## Tuning the mean nearest-neighbour distance of NbMoCN (C2) by biaxial strain in the (001) plane

The question here is which biaxial strain in the (001) plane gives NbMoCN (C2) a mean nearest-neighbour distance of 2.175 Å, within 0.002 Å, and we settled it with rSCAN calculations in VASP. The available runs are restricted to -3, -2, -1 and 0 %, and intermediate settings were not computed.

A first calculation at -2 % yields 2.161 Å. The value so far is too low, and since stretching a crystal usually moves its atoms apart, the next run moved to -1 %, which gave 2.175 Å. This lies within the tolerance around the target of 2.175 Å, so the search ends after two runs.